Calculations with HSE06@PBE in GPAW are used to find the biaxial strain in its plane at which the ionisation energy of Sb2Te2O (single layer) comes to 5.102 eV, within 0.008 eV. Prior to these calculations, all structures were relaxed with PBE. The choice of setting is confined to -1.5, -0.75, 0, +0.75 and +1.5 %, as runs cannot be performed anywhere else.

A first run was made at 0 %, giving 5.017 eV. As the value is too low and the direction could not yet be judged, a second run was carried out at +0.75 %. A value of 5.060 eV was obtained. A straight line through the last two runs reaches the target at about +1.48 %. The nearest available setting, +1.5 %, was run next and gave 5.098 eV. This agrees with the target of 5.102 eV within the tolerance. The search is therefore completed, after three runs.